At what pressure is the mean nearest-neighbour distance of KF (rock salt) equal to 2.656 Å, within 0.010 Å? rSCAN calculations in VASP 6.6.1 give the answer. The search is limited to 0, 5, 10 and 15 GPa, as runs at other settings are not possible.

First run: 10 GPa, result 2.499 Å.

The current value is too low. It is known that pressure usually brings the atoms closer together. This points to 0 GPa, and the run there gives 2.650 Å.

This meets the target of 2.656 Å within the tolerance, and the search ends after two runs.